Calculations at the WC level in GPAW are used here to find, one by one, which of 12 crystals that contain silicon has a minimum direct gap of 2.8 eV, within 0.2 eV. The table gives the known mean atomic mass of every candidate.

| candidate | mean atomic mass (u) |
|---|---|
| Rb2SiF6 (Fm-3m) | 34.78 |
| SiSn (zinc blende) | 73.40 |
| TiNiSi (half-Heusler) | 44.88 |
| SiGe (wurtzite) | 50.36 |
| Si2GeO6 (C2) | 24.98 |
| SiO2 (P6_222) | 20.03 |
| SiSn (P3m1) | 73.40 |
| SiPb2O4 (I4/mmm) | 72.35 |
| Si3Ge (P2_1/m) | 39.22 |
| SiGeO4 (P6_3) | 27.45 |
| SnSiO4 (P-6m2) | 35.13 |
| Si3Ge (R3m) | 39.22 |

For crystals that contain silicon, earlier results indicate that minimum direct gap mostly falls where mean atomic mass is higher. The search uses this to pick candidates. A first calculation on SiGeO4 yields 4.3 eV. Since the result is above the target, Si3Ge (P2_1/m) is chosen next for its higher mean atomic mass of 39.22 u. Its result is 0.2 eV. Joining the last two results by a straight line gives a mean atomic mass of about 31.76 u. Rb2SiF6, with 34.78 u, is nearest among those left and yields 7.3 eV. Since the result is too high, SnSiO4 is chosen next for its higher mean atomic mass of 35.13 u, and it gives 2.8 eV. With this result the crystal that was looked for has been found.